# Selecting from crystals of space group R-3m by bulk modulus

Which of 12 crystals of space group R-3m has a bulk modulus of 71.60 GPa, within 2.00 GPa? The bulk modulus is calculated for one candidate at a time with PBEsol in SIESTA. The table below lists the volume per atom of the candidates, as obtained in earlier calculations.

| candidate | volume per atom (Å³) |
|---|---|
| Pb2SeS | 27.55 |
| Pd3Bi2Te2 | 22.46 |
| HfZn3Ga3 | 17.41 |
| InPb | 28.55 |
| AgInTe2 | 26.31 |
| CdSnAs2 | 22.79 |
| Ba2PBr | 35.98 |
| CdCN2 | 13.16 |
| CaLi4CdSi2 | 16.63 |
| Li4BrCl3 | 17.41 |
| ZnSnTe2 | 27.22 |
| KICl2 | 31.02 |

In crystals of space group R-3m, as earlier results show, those with a larger volume per atom mostly have a lower bulk modulus. The search is directed accordingly.

The first candidate is Pd3Bi2Te2, with a bulk modulus of 86.78 GPa. The result lies above the target. Moving to a larger volume per atom, we calculate AgInTe2 (volume per atom 26.31 Å³) and find 63.30 GPa. From the last two results, a linear estimate suggests a volume per atom of about 24.95 Å³. We therefore calculate CdSnAs2, whose volume per atom of 22.79 Å³ is the closest left, and obtain 72.21 GPa. This value agrees with the target of 71.60 GPa within the tolerance, so this crystal is the one looked for.